The task is to find the biaxial strain in the (001) plane at which Ti5CN4 (C2/m) has a volume per atom of 9.215 Å³, to within 0.010 Å³. The volume per atom is calculated with GFN1-xTB in tblite. Runs are possible at -3, -2, -1 and 0 % and at no other setting.

The first run, at 0 %, gives 9.324 Å³. It is known that stretching a crystal usually gives it more volume. Since the value so far is too high, this points the search toward -2 %, and that setting gives 9.127 Å³. A linear estimate based on the last two runs gives about -1.1 %. Running at the nearest setting, -1 %, yields 9.222 Å³. Since this value lies within the tolerance, no further run is needed.